**Search over thickness of a film with (11-20) faces for a chosen density of states near the Fermi level of HfTiTaN3 (P3m1)**

For HfTiTaN3 (P3m1), the thickness of a film with (11-20) faces is sought at which the density of states near the Fermi level comes to 0.556 states/eV per atom (within 0.004 states/eV per atom). Calculations with LDA in the unnamed plane-wave code were used for this. The available settings are limited to 4.6, 6.1, 7.7 and 9.2 Å.

The first run, at 7.7 Å, gives 0.513 states/eV per atom.
Because the value lies below the target and the direction is unknown after one run, a run at 9.2 Å followed. It gives 0.492 states/eV per atom.
As the last step moved away from the target, a run at 6.1 Å on the opposite side was made. It yields 0.556 states/eV per atom.
That lies within the tolerance, and no further runs were needed.